**Density of MnFeNiPt (Pmm2) as a function of biaxial strain in the (010) plane**

Below, the biaxial strain in the (010) plane is varied for MnFeNiPt (Pmm2) until its density lies within 0.01 g/cm³ of 11.45 g/cm³. The calculations were done in UPET with PET-OMat-S. Results can be looked up for the settings 0, +1, +2 and +3 %, but not for any intermediate setting.

Starting at 0 %, we obtain 11.54 g/cm³. Given that the value is too high and that stretching a crystal usually lowers its density, the appropriate next setting is +1 %. It yields 11.45 g/cm³. This is within the tolerance, so the search stops here.